We seek the biaxial strain in the (010) plane at which the volume per atom of Ni7PdSi8 (Cm) comes to 12.257 Å³, within 0.006 Å³. Each run is a calculation with PBEsol in VASP. The settings open to calculation are -1, 0, +1 and +2 %.

The first run, at 0 %, gives 12.183 Å³.

The current value is too low. Since stretching a crystal usually gives it more volume, the setting should move accordingly. The next run uses +2 %. Its value is 12.256 Å³.

This meets the target of 12.257 Å³ within the tolerance. The search stops after two runs.